## Crystals of space group P-4m2: screening by c-axis lattice thermal conductivity at 300 K

Search among 10 crystals of space group P-4m2 for one with a c-axis lattice thermal conductivity at 300 K of 23.47 W/(m K), with a tolerance of 1.00 W/(m K). The c-axis lattice thermal conductivity at 300 K of each candidate is calculated in turn, with PET-OMAD-S in UPET. For guidance, the table gives the known mean atomic mass of every candidate.

| candidate | mean atomic mass (u) |
|---|---|
| CdZnS2 | 60.48 |
| InCuTe2 | 108.39 |
| AlGa2InAs4 | 72.62 |
| Al3InSb2As2 | 73.64 |
| Cd3HgS4 | 83.26 |
| InCuSe2 | 84.08 |
| GaAlN2 | 31.18 |
| Mg3HgS4 | 50.22 |
| Be4Te3Se | 62.23 |
| MgZn3O4 | 35.56 |

Earlier results for crystals of space group P-4m2 show that those with a higher mean atomic mass mostly have a lower c-axis lattice thermal conductivity at 300 K. This guides the choice among the candidates.

1. Mg3HgS4 is calculated first and gives 1.18 W/(m K).
2. Since this falls short, a candidate with a lower mean atomic mass is chosen: GaAlN2 (31.18 u), which returns 101.24 W/(m K).
3. The result lies above the target, so the search moves to a higher mean atomic mass. MgZn3O4, at 35.56 u, gives 23.36 W/(m K).

That matches the target within tolerance, and the search ends with this crystal.